Task: among 15 crystals of space group Pmm2, find one with an effective electron mass of 0.57 mₑ, within 0.04 mₑ. I compute one candidate at a time, using PBEsol in the unnamed code. From previous calculations, the candidates have the following band gaps:

| candidate | band gap (eV) |
|---|---|
| Nb2O5 | 1.38 |
| Al2In4AsP5 | 1.06 |
| BaZr2PbO6 | 3.36 |
| HfSi3Ge2Sn2O16 | 2.10 |
| MnCd3S4 | 0.88 |
| MgZn5Se6 | 1.39 |
| BaZr2SnO6 | 2.78 |
| BaSrZrTiO6 | 2.44 |
| Mg2ZnCdO4 | 1.27 |
| Sr2LaTaO6 | 2.38 |
| Ca2LaTaO6 | 2.25 |
| HfTiSn2O6 | 1.45 |
| Mg2TiSnO6 | 2.34 |
| LaNbPb2S5O | 0.82 |
| BaZr2GeO6 | 3.10 |

Earlier results for crystals of space group Pmm2 show that those with a larger band gap mostly have a larger effective electron mass. I use this to choose candidates. The first calculation, for Mg2ZnCdO4, gives 0.24 mₑ. Below target. The next choice is HfSi3Ge2Sn2O16, with a larger band gap of 2.10 eV, giving 0.30 mₑ. That is below the target. Next is BaZr2SnO6, with a larger band gap of 2.78 eV. Result: 0.79 mₑ. Linear estimate: the target lies near a band gap of 2.47 eV. The closest remaining candidate is BaSrZrTiO6 (2.44 eV), which gives 1.86 mₑ. The result for BaSrZrTiO6 moved away from the target, against the rule of thumb. So the band gap is not all that counts. I continue. Since the last value exceeds the target, a candidate with a smaller band gap is chosen. Ca2LaTaO6 (2.25 eV) gives 0.59 mₑ. That matches 0.57 mₑ, so the search ends here.